This search concerns Ag2PdSn (Pm). We want its in-plane stress to come to −1.08 GPa, within 0.20 GPa, by choosing the biaxial strain in the (001) plane. Each setting is calculated with SevenNet-l3i5 in SevenNet. Settings in between cannot be run. The allowed settings are -2, -1, +1 and +2 %.

We start at +1 %. The result is 1.00 GPa.

So far the result is too high. Since more stretching needs more tensile stress, we move to −1 %. The result is −0.99 GPa. The value lies within the tolerance. We stop after two runs.